**Finding the biaxial strain in the (0001) plane that gives GaS (R-3m) a target in-plane stress**

This workflow searches for the biaxial strain in the (0001) plane that brings the in-plane stress of GaS (R-3m) to -1.803 GPa (tolerance 0.400 GPa). Each run is an r2SCAN+rVV10 calculation in the unnamed plane-wave code. The permitted settings are fixed at -2.4, -1.2, +1.2 and +2.4 %, and no other values can be requested.

The first run, at +2.4 %, gives 3.191 GPa. At this point the result is too high. It is known that more stretching needs more tensile stress, so the search moves to +1.2 %, obtaining 1.683 GPa.

A linear estimate from the last two results puts the target at roughly -1.6 %, so the next run is at -1.2 %. It gives -1.842 GPa. That is within the tolerance of the target value, and no further runs are needed.